We searched for the strain along [100] under uniaxial stress that gave Y2Si2O7 (P2_1/m) a volume per atom of 12.662 Å³, within 0.010 Å³. The calculations used PBEsol in Quantum ESPRESSO. The available settings were -2, -1, 0, +1 and +2 %. No others could be used.

We started at -2 %. The result was 12.640 Å³.

The current value was too low. The next step followed from the fact that stretching a crystal usually gives it more volume. We chose 0 %. It gave 12.740 Å³.

One result at -2 % was on one side and one at 0 % on the other. We ran at -1 %, between them, and got 12.691 Å³.

We stopped here. The neighbours -2 % and -1 % gave results on either side of the target of 12.662 Å³, but both fell outside the tolerance. The closer was -2 %, at 12.640 Å³. Interpolating linearly between them gave roughly -1.6 %.